This brief records a search for the biaxial strain in the (110) plane that brings the minimum direct gap of AlBN2 (P-4m2) to 3.135 eV, to within 0.004 eV, using RPBE+D3 as implemented in PySCF. All calculations start from geometries previously relaxed with PBEsol. The runs were restricted to -1, 0, +1 and +2 %, and no other settings can be evaluated.

The first run, at 0 %, gives 3.126 eV. Since the value is too low and the direction is not yet known, +2 % is tried next. The result is 3.136 eV. This meets the target within the tolerance. The search concludes after two runs.